The target is a surface energy of 0.320 J/m², with a tolerance of 0.040 J/m². We compute candidates from 13 films that contain barium one after the other, using PET-MAD-S 1.6 in UPET. We take the mean nearest-neighbour distance of each candidate from earlier calculations and collect it in the table below.

| candidate | crystal structure | film | mean nearest-neighbour distance (Å) |
|---|---|---|---|
| BaCu2As2(100) | I4/mmm | 8.4 Å | 2.5841 |
| BaCa2F6(010) | Immm | 5.8 Å | 2.3986 |
| K5Ba2Sb3(100) | I4/mmm | 11.6 Å | 3.5004 |
| BaO(001) | rock salt | 8.4 Å | 2.6913 |
| Ba2N(10-11) | R-3m | 16.8 Å | 2.6720 |
| Ba3Ge2(100) | P4_32_12 | 6.2 Å | 3.0480 |
| BaF2(010) | Pnma | 4.1 Å | 2.5543 |
| BaRu2As2(101) | I4/mmm | 4.0 Å | 2.6093 |
| Ba2Ge(010) | Pnma | 8.2 Å | 3.2039 |
| BaCl2(111) | fluorite | 8.5 Å | 3.1471 |
| Ba3BiN(10-10) | P6_3/mmc | 13.5 Å | 2.8769 |
| Ba2LaNbO6(010) | C2/m | 9.2 Å | 2.1534 |
| BaCaSi4(110) | C222_1 | 13.0 Å | 2.6283 |

Among films that contain barium, a larger mean nearest-neighbour distance has mostly gone together with a lower surface energy in earlier results, and the search makes use of this. We begin with BaCaSi4(110) and find 0.613 J/m². Too high. Next comes Ba3BiN(10-10), with a larger mean nearest-neighbour distance of 2.8769 Å. We obtain 0.416 J/m². A linear estimate from the last two results places the target near a mean nearest-neighbour distance of 2.9980 Å. We take Ba3Ge2(100), the closest remaining candidate at 3.0480 Å, and obtain 0.465 J/m². The rule of thumb fails for Ba3Ge2(100), so more than the mean nearest-neighbour distance matters here. We go on with the search. Since the result is too high, we go to a larger mean nearest-neighbour distance: Ba2Ge(010), at 3.2039 Å, gives 0.514 J/m². With Ba2Ge(010) we move away from the target despite its mean nearest-neighbour distance. We keep searching. Since the result is too high, we go to a larger mean nearest-neighbour distance: K5Ba2Sb3(100), at 3.5004 Å, gives 0.331 J/m². The result lies within the tolerance. We take this crystal as the answer and end the search.